### Finding the biaxial strain in the (001) plane that gives PtRu (P4/mmm) a set Fermi velocity

This section looks at the Fermi velocity of PtRu (P4/mmm). We look for the biaxial strain in the (001) plane where it equals 5.09 ×10⁵ m/s, within 0.01 ×10⁵ m/s. All runs use LDA in GPAW 26.7.0. The runs are limited to -1.6, -0.8, 0, +0.8 and +1.6 %.

We begin with a run at -0.8 %. It gives 5.05 ×10⁵ m/s. This is below the target. We cannot yet tell which way to move. A second run at -1.6 % gives 5.09 ×10⁵ m/s. This is within the tolerance, and the search is finished.